The task is to find the biaxial strain in the (001) plane that brings the maximum zone-centre phonon frequency without LO shift of HfTeF2 (P4/mmm) to 363 cm⁻¹. A deviation of up to 9 cm⁻¹ is accepted. We use PBEsol in VASP 6.6.1. The calculations can be done at -2, -1, 0, +1 and +2 % only.

At 0 %, the first run yields 448 cm⁻¹.

The value is too high. A single run gives no direction, so we try +2 %. The result is 359 cm⁻¹.

This matches the target within the tolerance, so the search ends after two runs.